# Finding the biaxial strain in the (0001) plane that gives Al2In (CdI2 type) a chosen density

At what biaxial strain in the (0001) plane does the density of Al2In (CdI2 type) reach 4.936 g/cm³, within 0.007 g/cm³? Calculations with r2SCAN in VASP 6.6.1 answer this. Runs are possible only at -3, -2, -1 and 0 %.

Start at -2 %. This gives 4.904 g/cm³. So far the result is too low. We know that stretching a crystal usually lowers its density. That points to -3 %, which gives 4.936 g/cm³. That is within the tolerance, so no further run is needed. Total: two runs.